The task is to find the biaxial strain in its plane that gives PtSe2 (single layer) a mean nearest-neighbour distance of 2.543 Å. The result may differ from the target by 0.002 Å. Each run uses PBE+SOC in VASP. The available settings are limited to -1.5, 0, +1.5 and +3 %.

We begin with a run at 0 %. This gives 2.530 Å.

At this point the value is too low. The relevant fact is that stretching a crystal usually moves its atoms apart. This points to +1.5 % as the next setting. The run gives 2.542 Å.

This is within the tolerance of the target. The search stops here.